My goal was a volume per atom of 32.39 Å³ for PbTe (rock salt), within 0.20 Å³, by adjusting the biaxial strain in the (001) plane. I did the calculations in VASP at the PBEsol+SOC level. I can't choose the setting freely. The runs can be done at -3, -1.5, 0, +1.5 and +3 % and at no other values.

At +1.5 %, the first result was 34.27 Å³.

The last result was too high, and since stretching a crystal usually gives it more volume, −1.5 % was the sensible next setting. That run gave 32.36 Å³.

This is close enough to 32.39 Å³, and the search ended with that run.

Interpolating between the runs, exactly 32.39 Å³ would be reached at about −1.45 %.